Calculations with r2SCAN, performed in VASP, are used to determine the pressure at which the minimum direct gap of InAs (zinc blende) equals 0.17 eV to within 0.01 eV. Within this study, a crystal can be evaluated at 1, 2, 3 and 4 GPa only.

The first run, at 4 GPa, gives 0.41 eV.

The initial calculation was made at an extreme setting and produced a value above the target. This leaves only settings on one side, and the search proceeds to 2 GPa, for which the result is 0.26 eV.

A linear estimate from the last two runs places the target near 0.8 GPa. The closest setting available is 1 GPa, which yields 0.17 eV.

This value satisfies the tolerance, and the search therefore ends.